Which of 11 crystals that contain carbon has a shear modulus of 96 GPa, within 6 GPa? The shear modulus is calculated with PBEsol in the unnamed code, one candidate at a time. Each candidate's formation energy, as found in earlier calculations, appears in the table below.

| candidate | structure | formation energy (eV/atom) |
|---|---|---|
| HfV2C3 | P-3m1 | −0.611 |
| Ti3Mo3C2N4 | P-3m1 | −0.710 |
| Ti2VC2N | I4mm | −1.122 |
| Hf3AlC2 | P6_3/mmc | −0.847 |
| Nb4CN3 | Fmm2 | −1.084 |
| WGeC2 | P3m1 | 0.593 |
| In4C3 | R-3m | 0.975 |
| Zr2Hf2C | P4/mmm | −0.284 |
| TiAlMoC | P6_3mc | −0.574 |
| Ta4NbC4 | I4/m | −0.702 |
| Si4PbC5 | I-4m2 | 0.179 |

Among crystals that contain carbon, a higher formation energy has mostly gone with a lower shear modulus in earlier results, and the search uses this as a guide.

The search starts with Si4PbC5, which gives 141 GPa.

To lower the result, a crystal with a higher formation energy is taken: WGeC2 (0.593 eV/atom). Its result is 95 GPa.

Its result meets the target of 96 GPa within the tolerance, and the search among the crystals ends.